Aim: find which of 13 crystals of space group Cm reaches a band gap of 0.325 eV, give or take 0.050 eV. Method WC, program GPAW 26.7.0, one crystal at a time. The structures were relaxed beforehand with PBEsol, not with the method used here.

The mean atomic mass is already known for every candidate:

| candidate | mean atomic mass (u) |
|---|---|
| Ga3SbAsP | 72.80 |
| Ge3PbTe4 | 116.94 |
| Si13Ge | 31.27 |
| Al3SbAsP | 51.43 |
| WMo2TeO12 | 43.46 |
| In3SbAsP | 95.35 |
| NiPd2RuSi8 | 49.77 |
| BaNi2GeAs | 80.45 |
| Sn9C | 108.04 |
| MnHgTe2 | 127.68 |
| AlGa2InO6 | 37.72 |
| GaInBiAs | 117.11 |
| InAlN2 | 42.45 |

For crystals of space group Cm, earlier results suggest that the band gap is mostly smaller where the mean atomic mass is higher. I pick candidates on that basis.

I start with BaNi2GeAs: 0.000 eV. Too low, so next a crystal with a lower mean atomic mass: Ga3SbAsP, at 72.80 u. It gives 0.360 eV. That is the one. I stop here.